# Locating, among crystals that contain gallium, a crystal of given mean nearest-neighbour distance

The question here is which of 15 crystals that contain gallium has a mean nearest-neighbour distance of 2.38 Å, to within 0.03 Å. I calculated the mean nearest-neighbour distance of the candidates one after another with MACE-MPA-0, using MACE. I list below the mean atomic mass of each candidate, which is known in advance.

| candidate | structure | mean atomic mass (u) |
|---|---|---|
| Ga6As3P2N | P3m1 | 59.9 |
| Gd3GaO6 | R3 | 63.7 |
| GaSbSe3 | Immm | 85.7 |
| La2AlGaO6 | P4/mbm | 47.1 |
| Cr3GaN | Pm-3m | 47.9 |
| GaP | wurtzite | 50.3 |
| AlGa2In2Sb3As2 | Cm | 91.1 |
| Al2Ga6As7N | P3m1 | 63.2 |
| Ga5P3N2 | Imm2 | 47.0 |
| Ga4AsP2N | R3m | 53.7 |
| AlGa2Sb3 | Cm | 88.6 |
| GaIn2Tl2Sb5 | Imm2 | 131.7 |
| GaIn3Pt2 | P-4m2 | 134.1 |
| Ga2In2AsP3 | Amm2 | 67.1 |
| Ga3As2N | Imm2 | 62.2 |

The choice of candidates was guided by earlier results for crystals that contain gallium, in which a higher mean atomic mass was mostly accompanied by a larger mean nearest-neighbour distance. My first calculation was for Ga2In2AsP3, giving 2.47 Å. With the result too high, I selected Ga6As3P2N, which has a lower mean atomic mass of 59.9 u. It yielded 2.32 Å. A straight line through the last two results puts the target at a mean atomic mass of about 62.8 u. Of the remaining candidates, Al2Ga6As7N comes closest, at 63.2 u, and it gave 2.37 Å. This crystal is therefore the one I was looking for.